**Identifying a crystal with a target Debye temperature among crystals of three elements**

The task was to identify which of 14 crystals of three elements has a Debye temperature of 284.9 K within 5.0 K. The Debye temperature was computed successively for individual candidates with EAM in LAMMPS.

As a starting point, the table below lists the volume per atom of each candidate as obtained in earlier calculations.

```
candidate  structure  volume per atom (Å³)
Ta4Co7Ni        C2/m                  13.0
NiCu2Pt         R-3m                  12.1
FePd3Pt4       P-4m2                  14.4
CoCu2Ag         Cmmm                  13.3
Fe2Co2Ni         R3m                  11.3
CoNiPt          Imm2                  12.0
CoNiPt2         Cmmm                  12.8
AlCo2Cu         P3m1                  12.4
Fe7Co5Ni2       P2/m                  11.4
Fe2CoNi         Imm2                  11.3
Ta5W4Mo       P4/mmm                  16.8
CoNi2Cu         R-3m                  11.2
CoNi2Cu4        Imm2                  11.4
Co4NiCu           Cm                  11.2
```

Earlier results establish a tendency within crystals of three elements: those with a larger volume per atom mostly have a lower Debye temperature. The candidates were chosen with this in mind.

We began with Ta4Co7Ni, for which the Debye temperature is 335.0 K. Since the result is too high, FePd3Pt4, whose volume per atom is larger at 14.4 Å³, was calculated next, giving 282.7 K. This agrees with the target of 284.9 K within the tolerance, so this crystal is the one sought, identified after two runs.